## Search over biaxial strain in its plane for a target ionisation energy in Bi2S3 (single layer)

Our aim was to locate the biaxial strain in its plane at which Bi2S3 (single layer) has an ionisation energy of 6.120 eV, allowing a deviation of 0.006 eV, and we did this through a series of r2SCAN calculations in the unnamed plane-wave code. The set of settings we were able to run comprises -2, -1, 0, +1 and +2 % and nothing else.

A first run at 0 % yielded 6.145 eV.

That was higher than wanted, but one run could not show which way to go, so we probed at −1 % as well and found 6.119 eV.

That is close enough to the target of 6.120 eV, and no further runs were needed.